Target band gap 0.52 eV, tolerance 0.09 eV, among 11 crystals that contain indium. Calculations one candidate at a time, LDA in GPAW 26.7.0. The crystal structures were relaxed beforehand with PBEsol. The table gives the known mean atomic mass of each candidate.

| candidate | structure | mean atomic mass (u) |
|---|---|---|
| Zn2Al2GaInO8 | C2/m | 35.5 |
| Sc2Ga5InN8 | P-42m | 41.6 |
| In2O3 | Pbcn | 55.5 |
| LiInO2 | I4_1/amd | 38.4 |
| ScInO3 | R3m | 41.6 |
| GaInO2 | R3m | 54.1 |
| InNi9Sn2 | P-6m2 | 73.4 |
| GaIn4Sb3As2 | Cm | 104.4 |
| GaInCu2O4 | P-3m1 | 47.0 |
| GaInN2 | R-3m | 53.1 |
| GaIn2Sb2P | Imm2 | 95.6 |

Among crystals that contain indium, those with a higher mean atomic mass have mostly had a smaller band gap in earlier results. The choice follows this trend.

First run on GaInO2: 0.00 eV. Being below the target, this result points to a crystal with a lower mean atomic mass. Sc2Ga5InN8, whose mean atomic mass is 41.6 u, gives 2.10 eV. The last two results, joined by a straight line, place the target near a mean atomic mass of 51.0 u. Of the remaining candidates, GaInN2 (53.1 u) is closest. Result 0.35 eV. A lower mean atomic mass should raise the result. Candidate GaInCu2O4 (47.0 u) gives 0.48 eV. The target was 0.52 eV, and this crystal meets it. Search stopped after four runs.